GaInP2 (P3m1): which biaxial strain in the (0001) plane gave the minimum direct gap we were after

What we set out to find was the biaxial strain in the (0001) plane that brought the minimum direct gap of GaInP2 (P3m1) to 0.256 eV within 0.020 eV, using PBE calculations in VASP. Only the settings 0, +1.5, +3 and +4.5 % are admissible for the calculations.

To begin with we ran at +3 %, and the result was 0.388 eV. The value so far was too high. One point could not tell us the direction, so a second run at 0 % was needed, and it gave 0.648 eV. A straight line through the last two runs reached the target at about +4.5 %. The nearest setting available was +4.5 %, and it gave 0.252 eV. That fell inside the tolerance, and we were done after three runs.